The question is at which pressure the lattice parameter a of GaN (wurtzite) reaches 3.17 Å, within 0.01 Å. I answered it with calculations using Stillinger-Weber in LAMMPS. Runs were only possible at 0, 4, 8 and 16 GPa, so the answer is limited to those points.

First try: 0 GPa, which gives 3.19 Å.

So far the result is too high, and pressure usually shortens the lattice parameters. That points to 4 GPa, and running it gave 3.17 Å.

Close enough: the result is within tolerance, and two runs were needed in total.